### Finding the biaxial strain in the (0001) plane that gives TaNbVN3 (P3m1) a chosen volume per atom

This search looks for the biaxial strain in the (0001) plane that gives TaNbVN3 (P3m1) a volume per atom of 10.666 Å³, to within 0.030 Å³. Each run is a PBE calculation in VASP. Runs can be made at 0, +1.2, +2.4 and +3.6 % only.

At 0 %, the first result is 10.240 Å³.
So far the value was too low. The search moved to +1.2 % because stretching a crystal usually gives it more volume. This run gave 10.447 Å³.
The last two runs define a straight line. It meets the target at about +2.5 %. The next run is at +2.4 %, the nearest setting. The result is 10.658 Å³.
This is within the tolerance, and the search ended.

The runs are collected in the table below. They are listed in the order in which they were carried out.

| strain (%) | volume per atom (Å³) |
|---|---|
| 0 | 10.240 |
| 1.2 | 10.447 |
| 2.4 | 10.658 |